**Finding the biaxial strain in the (001) plane that gives HfTiV2N4 (P2/m) a chosen volume per atom**

Which biaxial strain in the (001) plane gives HfTiV2N4 (P2/m) a volume per atom of 9.52 Å³ within 0.02 Å³? Runs with PBEsol in VASP answer this. The available settings are limited to 0, +1, +2 and +3 %.

Starting at +2 %, the result is 9.64 Å³.
As stretching a crystal usually gives it more volume, a value that is too high points to +1 %. That run gives 9.53 Å³.
The search is complete after two runs, as this result lies within tolerance.